**Looking for a target minimum optical phonon frequency among crystals of space group C2/m that contain iridium**

Goal: among 9 crystals of space group C2/m that contain iridium, find one whose minimum optical phonon frequency is 71.3 cm⁻¹, allowing 3.0 cm⁻¹ either way. We run SevenNet-0 in SevenNet for one candidate at a time. For each candidate, the bulk modulus is already known from earlier calculations:

```
candidate    bulk modulus (GPa)
Sr4IrRuO8                   117
Sr4IrSbO8                    94
Y3Ga2Ir2Sb2                  82
HfNbIr2O8                   206
Co5Ir                       208
Cu5Ir                       165
Cd8Ni3Ir3                    92
Al3CoIr2                    198
Co3NiIr2                    234
```

The choice is guided by a trend seen in earlier results for crystals of space group C2/m that contain iridium: the ones with a higher bulk modulus mostly have a higher minimum optical phonon frequency.

First up is Sr4IrRuO8, with a minimum optical phonon frequency of 39.5 cm⁻¹. That is too low, so we pick a crystal with a higher bulk modulus next: Al3CoIr2, whose bulk modulus is 198 GPa. It gives 70.3 cm⁻¹. This crystal meets the target of 71.3 cm⁻¹ within the tolerance, and the search ends.